The task is to find, among 10 crystals of space group P3m1, one with a band gap on the k-point mesh of 0.40 eV ± 0.02 eV. Candidates are calculated one by one with r2SCAN in VASP 6.6.1. All calculations start from structures relaxed with PBE+U. A gap below 0.1 eV counts as zero. The mean atomic mass of each candidate is already known:

| candidate | mean atomic mass (u) |
|---|---|
| YMn3CuO8 | 34.25 |
| YCr3AgO8 | 36.98 |
| MgCo4O5 | 34.00 |
| Zn4CoO5 | 40.04 |
| MgMnZn8O10 | 38.11 |
| Zn7CdNi2O10 | 42.37 |
| LiErV3O8 | 35.00 |
| NaYV3O8 | 30.21 |
| Ba3MnOs2O9 | 66.09 |
| MgZn4Co3O8 | 36.91 |

The candidates are crystals of space group P3m1. In earlier results for such crystals, a higher mean atomic mass mostly went with a smaller band gap on the k-point mesh. This rule guides the search.

First comes Zn7CdNi2O10, with a band gap on the k-point mesh of 0.00 eV.

Since this falls short of the target, the search moves to a lower mean atomic mass. MgCo4O5 has 34.00 u and gives 0.62 eV.

Joining the last two results with a straight line gives a target mean atomic mass of about 36.97 u. Next is YCr3AgO8, the closest left at 36.98 u. It gives 0.00 eV.

A linear estimate from the last two results gives a mean atomic mass of about 35.06 u. The nearest remaining candidate is LiErV3O8, with 35.00 u. Its result is 0.41 eV.

This crystal matches the target. The search ends after four runs.